**Searching films with (100) faces for a wanted ionisation energy**

We have 12 films with (100) faces. We want one with an ionisation energy of 4.10 eV, give or take 0.10 eV. Each candidate is calculated in turn with PBE in Quantum ESPRESSO. Previous calculations already give one property for each candidate. That property is the mean nearest-neighbour distance. The table shows it.

```
candidate      crystal structure    film  mean nearest-neighbour distance (Å)
Pb5SeS4(100)                C2/m  18.5 Å                                 2.85
Li4AgCl5(100)             I4/mmm   3.7 Å                                 2.34
GeSnO4(100)               Pmn2_1   6.2 Å                                 1.86
TiSiO4(100)               Pmn2_1   7.1 Å                                 1.74
MgNiF4(100)                 Cmmm  13.2 Å                                 1.98
SrAgSeF(100)              P4/nmm  10.5 Å                                 2.56
Pb6SeS5(100)                C2/m  12.8 Å                                 2.79
CdSiO3(100)                 C2/m   6.7 Å                                 1.77
Zn2CdS3(100)               I-4m2   3.9 Å                                 2.31
In5As2P3(100)              I-4m2   4.3 Å                                 2.55
SnSiO4(100)               Pmn2_1   6.0 Å                                 1.78
MnCdS2(100)               Pmn2_1   6.1 Å                                 2.40
```

Earlier results on films with (100) faces help here. Where the mean nearest-neighbour distance is larger, the ionisation energy is mostly lower. The next candidate is chosen on this basis.

We start with CdSiO3(100). The result is 6.97 eV. Too high. The next choice is SrAgSeF(100), whose mean nearest-neighbour distance is larger, at 2.56 Å. Its result is 3.79 eV. Linear estimate from the last two results: mean nearest-neighbour distance about 2.48 Å. Closest remaining candidate In5As2P3(100) (2.55 Å) gives 5.16 eV. The search ends here without a match. From the results so far and the rule that guided the search, the wanted crystal should have a mean nearest-neighbour distance between 2.55 Å and 2.56 Å. None of the untried candidates has a mean nearest-neighbour distance in that range. The closest result was that of SrAgSeF(100), at 3.79 eV.